This section looks for one among 9 crystals that contain beryllium with a band gap of 4.290 eV, within 0.300 eV. Candidates are calculated one at a time with GLLB-SC in GPAW 26.7.0. The geometry of each crystal was relaxed beforehand, using PBE.

The mean atomic mass is already known for all candidates. It is given in the table below.

```
candidate	mean atomic mass (u)
Be4Se3S (P-43m)	38.1
Be2TlBO3F2 (R32)	35.5
BeS (wurtzite)	20.5
ZnBeS2 (P3m1)	34.6
Be2SeS (P-4m2)	32.3
Zn3Be2Te3S2 (Cm)	66.1
ZnBeSe2 (P3m1)	58.1
Be2Cd2HgSe5 (P3m1)	83.8
KBe2BO3F2 (R32)	17.1
```

Earlier results for crystals that contain beryllium show that those with a higher mean atomic mass mostly have a smaller band gap. This guides the choice.

1. First, Be2TlBO3F2 is calculated. The result is 7.925 eV.
2. This lies above the target. A crystal with a higher mean atomic mass is tried next: ZnBeSe2, at 58.1 u. The result is 3.396 eV.
3. This is too low. So the next candidate should have a lower mean atomic mass. It is Be4Se3S, with a mean atomic mass of 38.1 u. It gives 4.208 eV.

This is the crystal that was looked for. The search ends here.